We looked for the biaxial strain in the (0001) plane at which Si5Ge2Sn (P3m1) has a volume per atom of 23.01 Å³, to within 0.05 Å³, using GFN1-xTB in tblite. Calculations could be set up at -1.6, -0.8, 0, +0.8 and +1.6 % and at no other settings.

A first run was made at 0 % and gave 23.53 Å³.

Because stretching a crystal usually gives it more volume and the last result was too high, the next setting followed directly: -1.6 %. Its run gave 23.03 Å³. With that, the target was met and the search was closed.